Among 12 crystals that contain barium, one with a longitudinal speed of sound of 4.3 km/s is wanted, to within 0.1 km/s. The longitudinal speed of sound is obtained for each candidate in turn with MACE-MPA-0+D3(BJ), using MACE. Each candidate is listed below together with its mean atomic mass, which is already known.

| candidate | mean atomic mass (u) |
|---|---|
| Ba3Zr2SnO9 (P4/mmm) | 57.14 |
| Ba3HfTi2O9 (Amm2) | 55.35 |
| BaSrSeO (P4/mmm) | 79.98 |
| Ba2Ca2BiAsS (I4mm) | 95.83 |
| Ba3Lu2O6 (I4/mmm) | 77.99 |
| Ba2ZrPbO6 (Fm-3m) | 66.91 |
| BaNa2MgN2O8 (P-3) | 25.97 |
| BaSr2Ti4PbO12 (P4/mmm) | 45.16 |
| BaSrTiSnO6 (I-4) | 48.75 |
| Ba2TaAlO6 (Fm-3m) | 57.86 |
| Ba3HfTi2O9 (P-3m1) | 55.35 |
| BaSrTi2O6 (Fm-3m) | 41.67 |

For crystals that contain barium, previous results indicate that the mean atomic mass and the longitudinal speed of sound tend to move in opposite directions, a higher mean atomic mass mostly accompanying a lower longitudinal speed of sound. The next candidate is chosen with this in mind.

First, BaNa2MgN2O8 is calculated, giving a longitudinal speed of sound of 5.6 km/s. This is too high, so the next candidate has a higher mean atomic mass: BaSrTiSnO6, with 48.75 u. It gives 6.8 km/s. The value for BaSrTiSnO6 departs from the target, contrary to expectation from its mean atomic mass. Other factors play a part, and the search proceeds. Since the result exceeds the target, Ba3Lu2O6 is chosen next for its higher mean atomic mass of 77.99 u. Its value is 4.4 km/s. This crystal matches the target within the tolerance and is the one sought.